# Which of the crystals that contain magnesium has the wanted band gap

This search goes through 14 crystals that contain magnesium to find a band gap of 3.157 eV, within 0.100 eV. We calculate the band gap with PBEsol in GPAW 26.7.0 for one crystal at a time. Earlier calculations give the formation energy of each candidate, as the following table lists.

```
candidate,structure,formation energy (eV/atom)
Lu2MgO4,I4/mmm,-3.05
MgHgPb2As4,I-4,0.02
Mg2ZrHfO6,P4/mmm,-2.59
Mg3ZnO4,C2/m,-2.42
Mg2SnO4,I-42d,-2.17
Mg4AlSb,R-3m,-0.09
Mg7Al,P-6m2,0.02
Y2MgSe4,spinel,-1.70
K2MgZnH6,Fm-3m,-0.19
Mg4TiSnO8,F-43m,-2.62
MgSiSeC,R3m,0.18
Mg2HgAs2,P3m1,-0.36
Mg3Zn3Cd4Hg2S12,P31m,-0.79
MgTiB2O6,R-3,-2.74
```

Earlier results for crystals that contain magnesium show that those with a higher formation energy mostly have a smaller band gap, and this guides the choice of the next candidate.

1. The search starts with Mg4AlSb, whose band gap comes out as 0.000 eV.
2. The value falls short, so the search moves to a lower formation energy. Lu2MgO4, at -3.05 eV/atom, returns 3.175 eV.

The crystal thus fulfils the condition, and the search ends after two runs.